This section follows a search through 14 crystals of four elements for a maximum zone-centre phonon frequency without LO shift of 720.5 cm⁻¹, with a tolerance of 20.0 cm⁻¹, where each candidate was calculated in turn with PBE in VASP. Previous calculations supply the volume per atom for all candidates, listed in the table that follows.

```
candidate  structure  volume per atom (Å³)
CaLiInF6       P-31c                13.887
CaBe2CS         P3m1                12.956
KIn2PC          P4mm                26.297
SrCaTi2O6       P4mm                12.180
CaMgAsI         Pmm2                37.310
K6IBrO2       P4/mmm                30.300
Lu2BeP2S       P-6m2                23.869
ScAl2GaO6      P-3m1                10.259
LaScAl2O6      I-42m                10.423
AlCoCuPt        P4mm                12.953
LaScAl2O6        R32                10.518
ScAlGa2N4      P-42m                12.188
CsCaIBr2        Pmma                41.651
YSc2In2N5       C2/m                12.788
```

Since earlier results for crystals of four elements mostly pair a larger volume per atom with a lower maximum zone-centre phonon frequency without LO shift, candidates were chosen with this in mind. The first candidate is KIn2PC, whose maximum zone-centre phonon frequency without LO shift comes out as 362.2 cm⁻¹. As the result falls short of the target, ScAl2GaO6, with a smaller volume per atom of 10.259 Å³, is calculated next and gives 731.4 cm⁻¹. This is the crystal the search was looking for, so no further candidates were examined.